At which biaxial strain in the (0001) plane does the density of MgGeN2 (P3m1) reach 4.46 g/cm³, within 0.01 g/cm³? This is determined by calculations with PBEsol in GPAW 26.7.0. No settings other than -2.25, -1.5, -0.75 and 0 % were considered in the calculations.

At 0 %, the first run yields 4.31 g/cm³.

The next run used −0.75 %, which gave 4.36 g/cm³. This setting was chosen on the side indicated by physics, since stretching a crystal usually lowers its density and the preceding value was too low.

A straight line through the last two runs reaches the target at about −2.25 %. The nearest available setting is −2.25 %, which gives 4.46 g/cm³.

The deviation from the target is within the tolerance. The search was therefore closed.